Which of the crystals that contain gallium has the band gap we want?

The search here runs through 11 crystals that contain gallium, looking for a band gap of 1.849 eV within 0.070 eV. Each candidate is calculated in turn with PBE, using Quantum ESPRESSO. For every candidate, the mean atomic mass is known in advance, as follows.

```
candidate     structure  mean atomic mass (u)
AlGa3Se6             Cm                  71.0
GaInCu2O4          P2/m                  47.0
GaIn3S6              R3                  60.7
AlGa2InP4           R3m                  50.6
Al3Ga3WO12           R3                  35.0
GaAlP2            F-43m                  39.7
Ga2AsP           Pmc2_1                  61.3
Ga3InSb3P           R3m                  90.0
AlGaIn2As3P        P3m1                  72.8
Ga2In2Bi3As         R3m                 133.9
Zn2Al2GaInO8         Cm                  35.5
```

Earlier results for crystals that contain gallium show that those with a higher mean atomic mass mostly have a smaller band gap, which helps guide the choice.

To begin, AlGa3Se6 is calculated. Its band gap is 0.701 eV. Since the value is below the target, Zn2Al2GaInO8 follows, its mean atomic mass of 35.5 u being lower. It returns 1.839 eV. This is the crystal the search was looking for, found after two runs.